The search covers 8 crystals of space group R-3 that contain oxygen, looking for a minimum direct gap of 7.2 eV with a tolerance of 0.2 eV. Each candidate is calculated separately with PBE0@PBE in GPAW. Structural relaxation preceded these calculations and used PBEsol. The mean atomic mass of each candidate is already known and listed below.

```
candidate,mean atomic mass (u)
Ca3WO6,40
MgGeO3,29
Li8ZrO6,16
CaCdC2O6,27
LiBiO3,53
GaInO3,47
Ba2TaBiO6,76
IClO,59
```

Earlier results for crystals of space group R-3 that contain oxygen show that those with a higher mean atomic mass mostly have a smaller minimum direct gap, and this guides the choice of candidates.

IClO comes first and gives 3.2 eV.

This is too low, so a crystal with a lower mean atomic mass is next: CaCdC2O6, with 27 u. It gives 7.2 eV.

With this result the crystal sought is found, and no further candidates are examined.